# Selecting from films that contain indium by surface energy

Using UPET with PET-OMat-S, we go through 12 films that contain indium, one at a time, to find a surface energy of 1.56 J/m² within 0.04 J/m².

From earlier calculations we already know the mean nearest-neighbour distance of each candidate:

```
candidate          crystal structure    film  mean nearest-neighbour distance (Å)
Al2In3Sb3As2(100)               Imm2   8.9 Å                               2.6468
In2WMoAs2(100)                  C2/m   9.3 Å                               2.7168
Ga3InC3(11-20)                 P-6m2   8.6 Å                               1.9923
GaInBiAs(11-20)                  R3m   6.6 Å                               2.6052
InN(001)                   rock salt  18.6 Å                               2.3372
InBP2(11-20)                     R3m   3.7 Å                               2.0446
GaIn3AsN3(11-20)                P3m1   7.1 Å                               2.1366
In3SbAsP(100)                   Imm2   6.5 Å                               2.6675
AlInBi2(11-20)                  R-3m   4.3 Å                               2.8474
GaIn4P5(100)                    Imm2   6.1 Å                               2.4867
Sc2Al3InN6(10-10)               P31m   4.9 Å                               1.9098
AlGaInAs3(010)                  Imm2   4.1 Å                               2.4691
```

We let earlier results for films that contain indium guide the choice. In those, the ones with a larger mean nearest-neighbour distance mostly have a lower surface energy.

The first candidate is Al2In3Sb3As2(100), with a surface energy of 0.43 J/m². The value falls short, so we look for a smaller mean nearest-neighbour distance. Sc2Al3InN6(10-10) has 1.9098 Å and gives 1.54 J/m². That lies close enough to 1.56 J/m², so this is the crystal the search was meant to find.